The formation energy of 13 crystals of four elements is calculated one by one with PBEsol in VASP 6.6.1 until one comes within 0.10 eV/atom of −0.61 eV/atom. Earlier calculations give the following volume per atom for each of the candidates.

```
candidate            volume per atom (Å³)
Mg2GaIn2Hg (Pm)                      21.8
Ge2Sn4Te3Se3 (P2/m)                  26.9
Ba2TlPCl2 (P-6m2)                    33.3
SmYAu2Bi4 (P4mm)                     25.6
NbCrS2O10 (P4)                       11.3
NiPtSiGe (Pmc2_1)                    14.0
MgZn2HgO4 (Cm)                       13.1
KYTi2O6 (P4/mmm)                     11.4
PtPbTeS (R3m)                        23.6
Ga4Sb2AsP (Pm)                       24.7
La2ScInO6 (P2_1/c)                   13.5
CaLu2CrO6 (R-3)                      12.4
RbKTc2O8 (I-4)                       17.7
```

For crystals of four elements, earlier results indicate that the volume per atom and the formation energy tend to rise together: a larger volume per atom mostly means a higher formation energy. The choice of candidates follows this.

For the first candidate, PtPbTeS, the calculated formation energy is −0.25 eV/atom. The result lies above the target. The next candidate therefore has a smaller volume per atom: Mg2GaIn2Hg, at 21.8 Å³, which gives −0.11 eV/atom. For Mg2GaIn2Hg, the value moved away from the target. The volume per atom is evidently not the only factor, and the search continues. With the value too high, a candidate with a smaller volume per atom follows. NiPtSiGe, whose volume per atom is 14.0 Å³, gives −0.52 eV/atom. This is the crystal sought, since its result meets the target of −0.61 eV/atom.